Finding the biaxial strain in the (111) plane that gives KBr (rock salt) a set maximum zone-centre phonon frequency without LO shift

At which biaxial strain in the (111) plane does KBr (rock salt) reach a maximum zone-centre phonon frequency without LO shift of 112.0 cm⁻¹, within 0.4 cm⁻¹? PBE calculations in Quantum ESPRESSO answer this. Only the settings -2.4, -1.6, -0.8 and 0 % are available for runs.

First, at -0.8 %, the result is 106.4 cm⁻¹.
The value falls short of the target. A second run at -2.4 %, to find the direction, gives 111.7 cm⁻¹.
This matches 112.0 cm⁻¹ within the tolerance. The search ends after two runs.